The aim is to find the pressure that gives NbWAsP3 (Cm) a lattice parameter b of 3.186 Å, to within 0.006 Å. Runs with PBEsol in VASP 6.6.1 settle the question. Runs are available only at the following settings: 0, 4, 8 and 16 GPa.

A first run at 0 GPa yields 3.221 Å. The value so far is too high. Since pressure usually shortens the lattice parameters, the next setting to try is 8 GPa, and it gives 3.158 Å. A linear estimate from the last two runs points to about 4.4 GPa. The run is made at 4 GPa, the nearest available setting, and yields 3.188 Å. That is within the tolerance of the target, so the search ends after three runs in total.

All runs from this section are collected below, in the order in which they were made.

\begin{tabular}{lr}
\hline
pressure (GPa) & b (Å) \\
\hline
0 & 3.221 \\
8 & 3.158 \\
4 & 3.188 \\
\hline
\end{tabular}